The search varies the biaxial strain in the (110) plane until the isotopically pure lattice thermal conductivity at 300 K of SrF2 (fluorite) matches 10.2 W/(m K) within 0.2 W/(m K), using PBEsol in VASP. Only the settings -1.5, -0.75, +0.75 and +1.5 % are available for this search.

The initial setting is -0.75 %, and the result is 9.6 W/(m K). The value is too low, and a single run gives no direction, so the next run uses -1.5 %. It yields 10.2 W/(m K). With this result inside the tolerance, the search concludes after two runs.